The question addressed here is at which strain along [0001] under uniaxial stress the band gap of Zn5Se2S3 (R3m) equals 2.785 eV to within 0.007 eV. Calculations with r2SCANh in VASP 6.6.1 are used to answer it. The calculations used structures previously relaxed with r2SCAN. The available runs are restricted to the settings -2.25, -1.5, -0.75 and 0 %.

The initial run is made at 0 % and gives 2.645 eV. Because the initial run was made at the extreme setting and its value was too low, the search could continue in one direction only. At −0.75 % the value is 2.698 eV.

From the last two runs, a linear estimate puts the target at approximately −1.98 %. The next run is therefore at −2.25 %, the nearest setting available, and gives 2.782 eV. The value is within the tolerance of the target, so the search stops here, after three runs in total.